For TiCu (P4/nmm), we look for the biaxial strain in the (100) plane at which the mean nearest-neighbour distance comes to 2.5650 Å, allowing a deviation of 0.0004 Å. Each run uses PBEsol in GPAW. Calculations are available only at the following settings: -1, -0.5, 0, +0.5 and +1 %.

A first calculation at 0 % returns 2.5689 Å. Physics tells us that stretching a crystal usually moves its atoms apart. With the current value too high, the search moves to -1 %, which gives 2.5648 Å. With 2.5648 Å at -1 %, the target is met. In total, two runs were needed. For exactly 2.5650 Å, interpolation between the runs gives about -0.951 %.